The goal is a minimum direct gap of 2.210 eV for CeO2 (fluorite), within 0.007 eV. The setting varied is the biaxial strain in the (111) plane. Calculations use PBEsol in CP2K. Runs are possible only at the following settings: -2, -1, 0, +1 and +2 %.

At 0 %, the first run gives 2.170 eV. Since the value is too low, the setting has to change. Which way to change it is unknown after one run. The run at +1 % gives 2.145 eV.

The linear estimate through the two latest points is -1.6 %. Rounded to an available setting, this is -2 %. The calculation there gives 2.228 eV. A straight line through the last two runs reaches the target at about -1.3 %. The nearest available setting is -1 %. The run at -1 % gives 2.195 eV. The results for the neighbouring settings -2 % and -1 % enclose the target of 2.210 eV. Both lie outside the tolerance. The workflow reports -1 % as the closest, with 2.195 eV. A straight line through the two results crosses the target at about -1.5 %.